Screening of crystals of space group I-42d for a target volume per atom

Which of 15 crystals of space group I-42d has a volume per atom of 10.8 Å³, within 0.8 Å³, is determined by calculating the volume per atom for one candidate at a time with CHGNet 0.3.0 in the chgnet package.

Known values of mean atomic mass for all candidates are given in the following table.

<table>
<tr><th>candidate</th><th>mean atomic mass (u)</th></tr>
<tr><td>LiInTe2</td><td>94.2</td></tr>
<tr><td>GaCuS2</td><td>49.3</td></tr>
<tr><td>LiGaTe2</td><td>83.0</td></tr>
<tr><td>ZnBeO2</td><td>26.6</td></tr>
<tr><td>CaGeH2O4</td><td>22.3</td></tr>
<tr><td>MgGeP2</td><td>39.7</td></tr>
<tr><td>AlAgTe2</td><td>97.5</td></tr>
<tr><td>AlCuS2</td><td>38.7</td></tr>
<tr><td>AlCuSe2</td><td>62.1</td></tr>
<tr><td>BeSiAs2</td><td>46.7</td></tr>
<tr><td>ZnSiP2</td><td>38.9</td></tr>
<tr><td>InAgS2</td><td>71.7</td></tr>
<tr><td>ZnGeP2</td><td>50.0</td></tr>
<tr><td>GaAgSe2</td><td>83.9</td></tr>
<tr><td>AlCuTe2</td><td>86.4</td></tr>
</table>

The choice is guided by earlier results for crystals of space group I-42d, in which a higher mean atomic mass mostly came with a larger volume per atom.

The volume per atom of AlAgTe2, taken first, comes out as 31.2 Å³. A lower mean atomic mass is sought because the last value is too high. The candidate CaGeH2O4 (22.3 u) is taken and gives 10.5 Å³. This is the crystal that was looked for. The search is concluded after two runs.